### Tuning the density of SrNb2C2 (P2/m) through the biaxial strain in the (010) plane

To find the biaxial strain in the (010) plane at which SrNb2C2 (P2/m) attains a density of 5.692 g/cm³, within 0.020 g/cm³, we performed a series of r2SCAN calculations with VASP. Since runs are possible only at -2, -1, 0, +1 and +2 %, the answer is restricted to these values.

The first calculation, at 0 %, gives 5.613 g/cm³.

It is known that stretching a crystal usually lowers its density. As the current result was too low, this pointed to −2 % as the next setting, and the run there gave 5.775 g/cm³.

The straight line defined by the last two results crosses the target at approximately −1.0 %, so the next run was made at −1 %, the nearest available setting. It yields 5.694 g/cm³.

The result is thus within the tolerance, and the search concluded after three runs in total.